### Finding the biaxial strain in the (110) plane that gives Si (diamond) a wanted strain normal to the plane

For Si (diamond), we look for the biaxial strain in the (110) plane that brings the strain normal to the plane to −1.2 %, within 0.2 %. Each setting is calculated with AM05, using SIESTA 5.4.2. Possible runs are restricted to the settings -3, -1.5, +1.5 and +3 %.

Run 1 is at +1.5 %. It gives −0.7 %. Current value: too high. Because a crystal that is stretched in a plane usually gets thinner across it, the search moves toward +3 %. Result: −1.3 %. That is close enough to the target −1.2 %, and the search ends after two runs. If the runs are interpolated, the value −1.2 % is reached at roughly +2.75 %.